Of 11 crystals of space group I4/mmm, which reaches a maximum zone-centre phonon frequency without LO shift of 371 cm⁻¹, within 6 cm⁻¹? Calculations with PET-OMat-S in UPET answer this, one candidate at a time. Each candidate is listed with its known mean atomic mass:

```
candidate   mean atomic mass (u)
CdCu2S2                       61
Zn4SnSe5                      78
LaMn4Zn8                      68
V3Ni2                         54
CeGa2Co2                      79
VCu8                          62
Zn2AlCo3                      56
Al2CoNi5                      51
Co3Ru2Si10                    44
Ba2La2CuO6                    65
CoAgSn                        95
```

The choice is guided by earlier results for crystals of space group I4/mmm: a higher mean atomic mass usually comes with a lower maximum zone-centre phonon frequency without LO shift.

1. The search starts with CdCu2S2, which gives 256 cm⁻¹.
2. The value falls short of the target, so the next candidate has a lower mean atomic mass. Co3Ru2Si10, at 44 u, gives 372 cm⁻¹.

The result is within the tolerance. This crystal is the one sought, found after two runs.